### Reaching a target mean nearest-neighbour distance in Li7TaO6 (R3) by adjusting the strain along [1-100] under uniaxial stress

We seek the strain along [1-100] under uniaxial stress at which Li7TaO6 (R3) has a mean nearest-neighbour distance of 1.9195 Å, to within 0.0008 Å. The answer comes from PBEsol calculations run in VASP 6.6.1. The accessible settings are limited to -1.5, -0.75, 0, +0.75 and +1.5 %.

The initial run is made at -1.5 % and gives 1.9089 Å. Because stretching a crystal usually moves its atoms apart, the search can respond to a value that is too low in a definite way. It continues with -0.75 %. That run gives 1.9143 Å. A straight line through the last two runs reaches the target at about -0.03 %. The nearest available setting is 0 %, which gives 1.9193 Å. With this value the target is reached within the tolerance. The search is complete.